This part of the data set looks for a crystal among 11 crystals that contain oxygen whose transverse speed of sound is 2.476 km/s, to within 0.080 km/s. Candidates are calculated one after the other with LDA in CP2K.

The table below shows the volume per atom of every candidate, as known from earlier calculations.

```
candidate	volume per atom (Å³)
FeO (rock salt)	9.21
ScSbO4 (I4_1/amd)	12.60
ZrSnO4 (P2_1/c)	11.07
CaHgSO (P6_3mc)	18.95
CaHgO2 (R-3m)	16.50
CdO (rock salt)	12.72
AsNO (I2_12_12_1)	14.28
RbBiO3 (cubic perovskite)	15.31
MgSnO3 (R-3)	11.05
Al3BiO6 (R3)	9.80
AlGaO3 (cubic perovskite)	9.28
```

Since earlier results for crystals that contain oxygen show that those with a larger volume per atom mostly have a lower transverse speed of sound, the volume per atom served as a guide in choosing the next candidate.

A first calculation, for FeO, returns 2.824 km/s. Since the value lies above the target, the search moves to a larger volume per atom and takes MgSnO3 (11.05 Å³), which yields 3.862 km/s. The result for MgSnO3 moved away from the target, against the rule of thumb, which shows that the volume per atom is not all that matters. The search continues from here. To bring the value down, the search turns to CaHgO2, which has a larger volume per atom of 16.50 Å³. Its result is 1.591 km/s. According to a linear estimate based on the last two results, a volume per atom of about 14.38 Å³ should meet the target. Of the remaining candidates, AsNO lies closest at 14.28 Å³, and the calculation returns 2.529 km/s. With this the search ended, since this crystal meets the target of 2.476 km/s, after four runs in total.